**Picking from crystals that contain hafnium by elastic constant C33**

Target elastic constant C33: 352.53 GPa, within 10.00 GPa. Candidates: 12 crystals that contain hafnium. Calculated one by one, MACE-MPA-0, MACE. Each candidate already has a calculated volume per atom. The values are below.

```
candidate,volume per atom (Å³)
ZrHfTiGeO8 (I-4),10.898
HfRuB (P-62m),13.208
HfCo3P2 (P6/mmm),11.836
HfNb3O8 (R-3m),10.762
HfTa2NbC4 (R3m),11.513
ZrHfO4 (I-4m2),14.634
Zr3HfS8 (R-3m),18.451
HfGe2Sn (R3m),28.895
Hf2RuC (P6_3/mmc),15.174
ZrHfCO (R3m),12.463
HfGaNi2As (I4mm),14.707
Ba2HfSi2O8 (P4bm),15.764
```

For crystals that contain hafnium, a larger volume per atom mostly goes with a lower elastic constant C33. That is from earlier results. We use it to pick the next candidate. HfGe2Sn first. Result: 67.03 GPa. Too low a result points to a smaller volume per atom, and Zr3HfS8, at 18.451 Å³, is calculated next, yielding 139.82 GPa. This is below the target, so a crystal with a smaller volume per atom is next: HfTa2NbC4, with 11.513 Å³. It gives 600.56 GPa. Linear estimate: volume per atom near 15.248 Å³. Nearest remaining candidate is Hf2RuC, at 15.174 Å³. Got 349.37 GPa. This is the crystal we were looking for. The search ends.